### Setting the minimum direct gap of MoO3 (P2_1/m) with the biaxial strain in the (001) plane: a worked example

Our task concerns MoO3 (P2_1/m). We look for the biaxial strain in the (001) plane at which its minimum direct gap is 2.477 eV, within 0.010 eV. The calculations use LDA and run in GPAW. Keep in mind how the structures were prepared. They were relaxed earlier with r2SCAN+rVV10. Only the following settings can be chosen for a run: -1.5, -1, -0.5 and 0 %.

Our starting point is 0 %. There the calculation gives 2.727 eV. The first run sat at one end of the range of settings, and its result came out too high. That leaves settings on one side only. The next run, at −1 %, gives 2.567 eV. The last two runs define a straight line. That line hits the target near −1.56 %. We run at −1.5 %, the nearest setting, and obtain 2.480 eV. That is what we wanted. The target of 2.477 eV is reached within the tolerance, and the search ends after three runs.